Among 13 point defects in crystals that contain antimony, the aim is to find one with a change in volume per atom of -1.78 %, within 0.08 %, by calculating the change in volume per atom with rVV10 in the unnamed plane-wave code for one candidate after another. Listed below is the distance to the site's neighbours of each candidate, taken from earlier calculations.

| candidate | crystal structure | defect | mean distance to neighbours (Å) |
|---|---|---|---|
| SbTe | P-3m1 | Bi-doped, cell of 48 atoms | 3.1993 |
| PbSb4Te7 | P-3m1 | 25% Sn | 3.1712 |
| Sb4Te3Se3 | C2/m | Pb-doped, cell of 30 atoms | 3.1786 |
| Sb2TeSe2 | R3m | As-doped, cell of 35 atoms | 2.9847 |
| BiSbTeSe2 | R3m | P-doped, cell of 35 atoms | 3.0701 |
| Bi3SbTe5Se | R3m | As-doped, cell of 40 atoms | 2.9246 |
| GeSb2Te4 | R3m | Rh-doped, cell of 49 atoms | 2.7566 |
| GeSb2Te2Se2 | R3m | 25% As | 2.7933 |
| Al2SbP | P-4m2 | Ge-doped, cell of 32 atoms | 2.4731 |
| ScGeSbTe4 | R3m | Sn-doped, cell of 28 atoms | 3.1950 |
| Sb2Te3 | R-3m | Mn-doped, cell of 35 atoms | 2.8833 |
| SbAs3Te6 | P2_1/m | S-doped, cell of 40 atoms | 2.7003 |
| SnSb4Te7 | P-3m1 | Ge-doped, cell of 36 atoms | 3.1036 |

The choice is guided by earlier results for point defects in crystals that contain antimony: in these, a larger distance to the site's neighbours mostly comes with a larger change in volume per atom.

To begin with, As-doped Sb2TeSe2 is calculated and yields -0.72 %.

With the result above the target, Rh-doped GeSb2Te4 is chosen for its smaller distance to the site's neighbours of 2.7566 Å. It gives -1.74 %.

Since this is within the tolerance of the target value, this crystal is the one that was looked for, found after two runs.